Consider 8 crystals that contain tantalum. Using r2SCAN+D3(BJ)-ATM in the unnamed code, we calculate the mean nearest-neighbour distance candidate by candidate until one reaches 2.33 Å within 0.02 Å. We begin with the mean atomic mass, already known for each candidate and collected in the table.

```
candidate,mean atomic mass (u)
YTaSi2O8 (I-4m2),37.83
K2TaBiO6 (Amm2),56.41
LaTaSi2O8 (I-4m2),42.00
Sc2TaNbO8 (Cmmm),40.98
Ba2TaAlO6 (Fm-3m),57.86
TaWTeS3 (P3m1),98.09
ZrTaCN (P3m1),74.55
YScTaNbO8 (P2),44.64
```

The search is guided by a trend seen in earlier results for crystals that contain tantalum. In these, the ones with a higher mean atomic mass mostly have a larger mean nearest-neighbour distance as well.

We start with Sc2TaNbO8, for which the calculation gives 1.99 Å. That falls short, so we pick a candidate with a higher mean atomic mass, namely ZrTaCN (74.55 u), which yields 2.26 Å. This is too low, so we turn to a crystal with a higher mean atomic mass: TaWTeS3, whose mean atomic mass is 98.09 u. It gives 2.49 Å. We now check whether any candidate remains worth computing. The results collected so far, interpreted through the rule that guided the search, indicate that the wanted crystal has a mean atomic mass between 74.55 u and 98.09 u. Among the untried candidates there is none with a mean atomic mass in that range, so the search for 2.33 Å ends here after three runs. The closest value we reached was 2.26 Å, belonging to ZrTaCN.